Runs with LDA in CP2K 2026.2 are used to find a crystal with an elastic constant C12 of 17.0 GPa, within 2.0 GPa. There are 12 crystals that contain germanium to choose from, and they are calculated one at a time.

For each candidate, the mean nearest-neighbour distance is already known from previous calculations. The table collects these values.

| candidate | structure | mean nearest-neighbour distance (Å) |
|---|---|---|
| MoSiGe | I4mm | 2.597 |
| GaTlGe2Te2 | R3m | 2.575 |
| Si5Ge3Sn2 | R3m | 2.412 |
| Ge4Te3Se | R3m | 2.707 |
| GeSn2Se6 | P-31m | 2.596 |
| Ge7C | P-43m | 2.196 |
| Ge5Sn2C | R3m | 2.311 |
| SiGe | zinc blende | 2.373 |
| GaGeTe3 | P-31m | 2.581 |
| GeSb2Te2Se2 | R-3m | 2.876 |
| LaYGeI2 | R3m | 3.021 |
| Ca2Ge | antifluorite | 3.065 |

For crystals that contain germanium, earlier results link mean nearest-neighbour distance and elastic constant C12. A higher value of one mostly comes with a lower value of the other. The choice of candidates follows this.

1. A first calculation for LaYGeI2 yields an elastic constant C12 of 19.7 GPa.
2. The target is lower than this. A larger mean nearest-neighbour distance is needed. Ca2Ge, with 3.065 Å, yields 15.9 GPa.

This value is close enough to the target. No further crystal is checked.